I ask at which strain along [001] under uniaxial stress the density of ZnCdO2 (P4/mmm) reaches 7.51 g/cm³, within 0.01 g/cm³, and answer it with r2SCAN calculations in the unnamed code. Calculations can be done at 0, +1.2, +2.4 and +3.6 % and at no other settings.

The first run, at +3.6 %, gives 7.43 g/cm³. I next try +1.2 %, because the current value is too low and stretching a crystal usually lowers its density. The run gives 7.50 g/cm³. With this value inside the tolerance, the search is complete after two runs.